For ZnHgTeS (R3m), the pressure is varied until the change in volume per atom comes to −2.9 % within 0.3 %, with each run calculated by Stillinger-Weber in LAMMPS. At present, the calculations can be carried out at 2, 4, 6 and 8 GPa only.

The search begins at 4 GPa, which gives −5.2 %.

Next comes 8 GPa, because the value is too low and one run alone does not tell which way to go. This gives −9.2 %.

Following a linear estimate from the last two results, the target lies near 1.7 GPa, so the next run is at 2 GPa. It gives −2.8 %.

That is close enough to −2.9 %, and the search stops after three runs.

Below, the runs described in this report are given in the order in which they were performed.

| pressure (GPa) | change in volume (%) |
|---|---|
| 4 | −5.2 |
| 8 | −9.2 |
| 2 | −2.8 |